## Shear modulus among crystals that contain sulfur

The task is to find, among 13 crystals that contain sulfur, one with a shear modulus of 21.87 GPa, within 0.60 GPa. Candidates are calculated one by one with SevenNet-0+D3(BJ) in SevenNet 0.13.0.

We start from known values. Earlier calculations give the following volume per atom for the candidates:

| candidate | structure | volume per atom (Å³) |
|---|---|---|
| Sb4SeS3I4 | Pm | 29.53 |
| InS | R3m | 26.02 |
| ZrSeS | P3m1 | 22.84 |
| CdS | wurtzite | 25.31 |
| In6Se5S | Cm | 29.17 |
| Hf3TiS8 | P2/m | 20.60 |
| GaCuS2 | Ama2 | 18.44 |
| Al4TeSe2S | P3m1 | 25.11 |
| SbAsTe2S | R3m | 26.77 |
| GeSn3Se7S | Pm | 24.45 |
| Hf3Se2S4 | P-3m1 | 22.21 |
| Sn3Se2S4 | C2/m | 23.65 |
| ZnIn2Se2S2 | Cmm2 | 25.33 |

In crystals that contain sulfur, the shear modulus is mostly lower where the volume per atom is larger. Earlier results show this, and we use it to choose.

First candidate: SbAsTe2S, giving 6.24 GPa. Too low. Next comes a crystal with a smaller volume per atom, GaCuS2 (18.44 Å³). Result: 22.56 GPa. The last result is too high. So a crystal with a larger volume per atom is next: Hf3TiS8, with 20.60 Å³. It gives 25.74 GPa. Hf3TiS8 breaks the rule of thumb. Its result lies further from the target. Other factors besides the volume per atom matter. The search continues. Since the result is too high, the next candidate has a larger volume per atom. This is Hf3Se2S4, with 22.21 Å³. Its result: 24.83 GPa. Too high. Next comes a crystal with a larger volume per atom, GeSn3Se7S (24.45 Å³). Result: 9.97 GPa. From the last two results, a straight line gives a volume per atom of about 22.66 Å³. The candidate ZrSeS, at 22.84 Å³, is nearest. It gives 22.18 GPa. The result is within the tolerance. The search ends with this crystal.